### InNi2Sb (P2_1): setting the change in volume per atom by pressure

The aim is to find the pressure at which the change in volume per atom of InNi2Sb (P2_1) reaches -3.630 %, to within 0.300 %. Calculations with MACE-MPA-0 in MACE 0.3.16 are used for this. No settings other than 3, 6, 9 and 12 GPa are available for calculation.

First run: -5.803 % at 6 GPa. The value is too low. With only one run the direction is unknown, so a second run follows at 12 GPa, giving -9.462 %.

A straight line through the last two runs reaches the target at about 2.4 GPa. The nearest available setting is 3 GPa, which gives -3.506 %. This is within the tolerance, so the search ends.